The question here is the share of Cd replaced by Mg at which the Poisson's ratio of CdO (rock salt) comes to 0.26, within 0.01. It is answered by calculations with PET-OMAD-S in UPET. Calculations can be done at 0, 50, 75 and 100 % and at no other setting.

A first calculation at 0 % yields 0.34.
A value that is too high at the outermost setting leaves a single direction open. The search therefore continues with 75 % and obtains 0.26.
This is within the tolerance, and the search ends.